## Which of the crystals that contain calcium has the wanted effective electron mass

The question is which of 8 crystals that contain calcium has an effective electron mass of 0.429 mₑ, within 0.010 mₑ. The effective electron mass is calculated for one candidate at a time with PW91 in VASP 6.6.1. Before these calculations, all structures were relaxed with PBE.

Below, the candidates are listed with their minimum direct gap, taken from earlier calculations.

\begin{tabular}{lrr}
\hline
candidate & structure & minimum direct gap (eV) \\
\hline
CaSO4 & Pmn2\_1 & 6.0 \\
BaCaSn2O6 & P4/mmm & 1.7 \\
CaSnO2 & R3m & 2.4 \\
SrCaSn2O6 & P4/mmm & 2.1 \\
CaSn2PbO6 & P4/mmm & 2.2 \\
SrCaZr2O6 & P4/mmm & 3.6 \\
NaCa2Ta3O10 & P4/mmm & 2.6 \\
NaCa2Nb3O10 & P4/mmm & 1.9 \\
\hline
\end{tabular}

For crystals that contain calcium, earlier results suggest that a larger minimum direct gap mostly goes with a larger effective electron mass, and the choice of candidates follows this.

1. Starting with CaSO4, the effective electron mass is 0.532 mₑ.
2. The result is above the target. I turn to a crystal with a smaller minimum direct gap, SrCaZr2O6 (3.6 eV), which gives 0.517 mₑ.
3. Too high, so I pick NaCa2Ta3O10, whose minimum direct gap is smaller at 2.6 eV. Its result is 0.428 mₑ.

This is the crystal that was looked for, so the search ends here.